**The biaxial strain in the (001) plane required for a set band gap in KLaZr2O6 (I-42m)**

Exercise: at which biaxial strain in the (001) plane does the band gap of KLaZr2O6 (I-42m) reach 3.878 eV, within 0.010 eV? We answer this with PBEsol calculations in VASP 6.6.1. Consider only -3.6, -2.4, -1.2 and 0 %, since runs at any other setting are not possible here.

At -3.6 %, the calculation yields 3.920 eV. The first value is too high, and it was obtained at an end of the range. Only one direction is left. Setting -2.4 % gives 3.873 eV. The result is within the tolerance of the target value, so no further run is needed. The search took two runs.